Our question is this: which strain along [001] under uniaxial stress brings the band gap of Si3Ge (Cmcm) to 0.152 eV, to within 0.020 eV? To find out, we run calculations with PBEsol in GPAW. The available settings are 0, +1.5, +3 and +4.5 %, and runs can only be done at these values.

For a start, we try +4.5 %, which gives 0.000 eV. Here is what we know so far: the first run used the end of the range, and its value is too low. The remaining settings all lie on one side of it. Trying +1.5 % next, we get 0.312 eV. A straight line through the last two runs reaches the target at about +3.0 %. The nearest setting available is +3 %, and it gives 0.158 eV. We have hit the target of 0.152 eV closely enough, so no more runs are needed. In total the search took three runs.